For Au (fcc), find the pressure at which the entropy at 298 K comes to 46.34 J/(K·mol of atoms) within 0.10 J/(K·mol of atoms). Each run is a calculation with PBEsol in VASP 6.6.1. Only the following settings are available: 0, 1.5, 3, 4.5 and 6 GPa.

Run one is made at 0 GPa and gives 48.15 J/(K·mol of atoms). Result of the first run: too high, at an extreme setting. That leaves the settings on one side only. Next: 3 GPa, which gives 46.89 J/(K·mol of atoms).

A straight line through the last two runs reaches the target at about 4.3 GPa. The nearest available setting is 4.5 GPa, which gives 46.32 J/(K·mol of atoms). That result is close enough to the target of 46.34 J/(K·mol of atoms), and the search stops after three runs.